This entry records the search for a crystal, among 10 crystals that contain magnesium, with a formation energy of -1.91 eV/atom, within 0.05 eV/atom. The formation energy is calculated with PBE+D3 in CP2K 2026.2, one candidate at a time.

The values of the mean atomic mass, known beforehand for all candidates, are given in the table below.

```
candidate            mean atomic mass (u)
Mg2CdAs2 (P-4m2)                       62
CaMgF4 (Cmmm)                          23
MgZnTe2 (Cm)                           86
Mg3Zn4O7 (R3m)                         32
MgZnO2 (Cmmm)                          30
Ca2Mg2As2IBr (Pmm2)                    61
MgZn5O6 (Cm)                           37
Mg3Bi2S2Cl8 (C2/m)                     56
MgZnSn2O4 (I4mm)                       49
MgCdCl4 (C2/m)                         46
```

Among crystals that contain magnesium, earlier results indicate that a higher mean atomic mass mostly goes with a higher formation energy. The choice of candidates follows this trend.

For the first candidate, MgZnSn2O4, the calculation yields -1.38 eV/atom. That is too high, so the next candidate has a lower mean atomic mass: MgZn5O6, at 37 u. It gives -1.65 eV/atom. Linear estimation from the two latest results points to a mean atomic mass near 25 u. The remaining candidate closest to this is CaMgF4 (23 u), for which the result is -3.66 eV/atom. A straight line through the last two results puts the target at a mean atomic mass of about 35 u. Among the remaining candidates, Mg3Zn4O7 comes nearest, with 32 u, and it gives -1.92 eV/atom. This is close enough to the target of -1.91 eV/atom, and the search concludes with this crystal after four runs.